This search looks through 13 crystals that contain antimony for a band gap of 0.23 eV, within 0.03 eV. I ran PBEsol calculations in the unnamed code for one candidate after another. Known mean atomic mass of the candidates:

```
candidate         structure  mean atomic mass (u)
AlGa3SbAsP2            Amm2                 61.85
CoSb6S2               P-62m                 94.85
Ge7SnSb4                 P2                 92.85
Sr2Mn2ZnSb3            I4mm                 89.47
In2SbP                 R-3m                 95.59
LuNiSb         half-Heusler                118.47
NiSb2O6               P-31m                 44.25
MgZnSi2Sb2As2            C2                 67.40
PdSb3                  Im-3                117.93
AlGa2InSbAs3             Pm                 78.47
La3Sb5O12             I-43m                 60.88
Mn2NiAuSb2              R3m                101.51
KAgSb2S4                 C2                 64.84
```

To choose among the candidates, I rely on earlier results for crystals that contain antimony, which show that those with a higher mean atomic mass mostly have a smaller band gap.

I began with MgZnSi2Sb2As2, whose band gap I calculated as 0.38 eV.

Since the value exceeds the target, I took AlGa2InSbAs3, whose mean atomic mass is higher at 78.47 u. The result was 0.22 eV.

That matches the target of 0.23 eV within the tolerance, so this is the crystal I was after.